This search uses PBEsol in VASP to find out at which share of Ge replaced by Si the transverse speed of sound of GeO2 (rutile) comes to 4.65 km/s, within 0.10 km/s. For this, the options are 0, 25, 50, 75 and 100 %, with nothing outside that list.

Run one is at 25 % and comes out at 5.06 km/s. This is too high, and the right direction is not yet known. At 75 %, the second run gives 6.23 km/s. Using a straight line through the two latest runs, the estimate is about 7 %. The nearest setting available is 0 %. Result: 4.65 km/s. This result is within tolerance, and the search is done.